## Ba2LaNbO6 (C2/m): biaxial strain in the (010) plane needed for a given volume per atom

Looking for the biaxial strain in the (010) plane that gives Ba2LaNbO6 (C2/m) a volume per atom of 15.95 Å³ (within 0.03 Å³). Using r2SCAN in VASP. Settings are limited to -1.5, -0.75, 0, +0.75 and +1.5 %. Other values cannot be run.

At 0 % the value is 16.16 Å³. -0.75 % is next, because stretching a crystal usually gives it more volume and the value so far is too high. It gives 16.03 Å³. From a straight line through the last two results: about -1.21 %. Nearest setting, -1.5 %, gives 15.89 Å³. No setting meets the target. The target of 15.95 Å³ lies between the results for -1.5 % and -0.75 %. Neither result is within the tolerance. The closest is -1.5 %, with 15.89 Å³. A straight line between the two results reaches 15.95 Å³ at about -1.18 %.